For 10 crystals of space group P4/mmm that contain nickel, the question is which one has a longitudinal speed of sound of 5.3 km/s, give or take 0.1 km/s. The longitudinal speed of sound of each candidate is calculated in turn with EAM in LAMMPS 22 Jul 2025.

The table below lists the volume per atom of each candidate, taken from earlier calculations.

```
candidate   volume per atom (Å³)
FeNiPdPt                   13.04
NiCu2Ag                    13.33
FeCoNi2                    11.15
Fe4Ni2PdPt                 12.09
FeNiPt2                    12.73
NiPd                       13.13
Fe3Ni4Pt                   11.29
Co5NiCu2                   11.27
NiPt                       12.61
NiCu2Pt                    11.69
```

Among crystals of space group P4/mmm that contain nickel, a larger volume per atom has mostly gone with a lower longitudinal speed of sound in earlier results, and the search uses this as a guide.

A first calculation for Fe3Ni4Pt yields a longitudinal speed of sound of 4.7 km/s.

Since the value is below the target, a candidate with a smaller volume per atom is chosen: FeCoNi2, at 11.15 Å³. Its result is 5.3 km/s.

That makes it the crystal sought, and the search stops after two runs.